Finding the biaxial strain in the (0001) plane that gives SiO2 (P3_121) a target volume per atom

At what biaxial strain in the (0001) plane does SiO2 (P3_121) reach a volume per atom of 11.62 Å³, to within 0.03 Å³? Calculations with non-SCC DFTB in DFTB+ can settle this. The choice is limited to -3, -2, -1 and 0 %, so any answer has to be one of those.

At 0 % the result is 12.29 Å³. The value so far is too high. Since stretching a crystal usually gives it more volume, the next setting to try is −2 %, and that gives 11.83 Å³. From the last two results, a straight line hits the target at roughly −2.9 %. The nearest setting, −3 %, gives 11.60 Å³. That is within the tolerance, so the search stops here.